Which of 14 point defects in crystals that contain aluminium has a substitution energy of 2.712 eV, within 0.200 eV? The substitution energy is calculated with PBEsol in Quantum ESPRESSO, one candidate at a time.

The distance to the site's neighbours of each candidate is known from earlier calculations and is listed below.

\begin{tabular}{lrrr}
\hline
candidate & crystal structure & defect & mean distance to neighbours (Å) \\
\hline
Al2GaP3 & C222 & Ge-doped, cell of 24 atoms & 2.386 \\
AlCuO2 & R-3m & Si-doped, cell of 28 atoms & 1.809 \\
AlInCu2O4 & P2/m & N-doped, cell of 32 atoms & 1.968 \\
Nb3Al & Pm-3n & Ti-doped, cell of 32 atoms & 2.984 \\
Al6O & R-3m & F-doped, cell of 28 atoms & 1.963 \\
SrLaAlO4 & I4mm & Br-doped, cell of 35 atoms & 2.541 \\
Al8CdCu3 & Cmmm & Ag-doped, cell of 24 atoms & 2.597 \\
Al2GaN3 & I4/mmm & C-doped, cell of 30 atoms & 2.059 \\
Al3Cu2 & P-3m1 & Pt-doped, cell of 30 atoms & 2.635 \\
Ti2AlN & P6\_3/mmc & S-doped, cell of 32 atoms & 2.228 \\
AlRu2Mo & Heusler & Re-doped, cell of 32 atoms & 2.616 \\
Al3Pt2 & P-3m1 & In-doped, cell of 30 atoms & 2.873 \\
TiAlRu2 & Heusler & Fe-doped, cell of 32 atoms & 2.607 \\
ScAl2InS6 & R3 & Hg-doped, cell of 40 atoms & 2.848 \\
\hline
\end{tabular}

For point defects in crystals that contain aluminium, earlier results suggest that a larger distance to the site's neighbours usually comes with a lower substitution energy, so the choice follows that trend. The search begins with C-doped Al2GaN3, and the result is 3.905 eV. The value is too high. Moving to a larger distance to the site's neighbours, we calculate S-doped Ti2AlN, whose distance to the site's neighbours is 2.228 Å, and obtain 2.626 eV. Its result lies within the tolerance, so this is the crystal that was looked for.